### Screening of crystals of four elements for maximum zone-centre phonon frequency without LO shift

Which of 14 crystals of four elements has a maximum zone-centre phonon frequency without LO shift of 638.92 cm⁻¹, to within 20.00 cm⁻¹? To answer this, the maximum zone-centre phonon frequency without LO shift is calculated for individual candidates in turn, using PET-OMat-S+D3(BJ) in UPET 0.3.1. The table below lists the volume per atom of each candidate, as known from earlier calculations.

| candidate | structure | volume per atom (Å³) |
|---|---|---|
| Li2CdSnS4 | I-42m | 22.02 |
| Sc2Al3InN6 | P31m | 12.52 |
| SnBi2Sb2Te7 | P-3m1 | 32.48 |
| Cd3HgSeS3 | P3m1 | 26.23 |
| ZnGaCuSe3 | Cm | 22.05 |
| GeSnSeS3 | P3m1 | 21.97 |
| Ti2BrN2Cl | R3m | 15.30 |
| MgCdSn2As4 | I-4 | 27.88 |
| Sr2VGaO6 | Fm-3m | 11.63 |
| AlB2AsP2 | Imm2 | 14.75 |
| Sc2In2BN5 | Cm | 12.17 |
| MgGaSe2I | P2/m | 27.08 |
| YSc3InN5 | I4mm | 12.22 |
| Li2TaSbO6 | R3 | 10.47 |

For crystals of four elements, earlier results indicate that the maximum zone-centre phonon frequency without LO shift is mostly lower where the volume per atom is larger. This trend is used to select the next candidate. A first calculation, for ZnGaCuSe3, gives 261.74 cm⁻¹. To raise the result, the next crystal has a smaller volume per atom: YSc3InN5, at 12.22 Å³. Its calculation gives 631.78 cm⁻¹. The crystal sought has thus been found after two runs.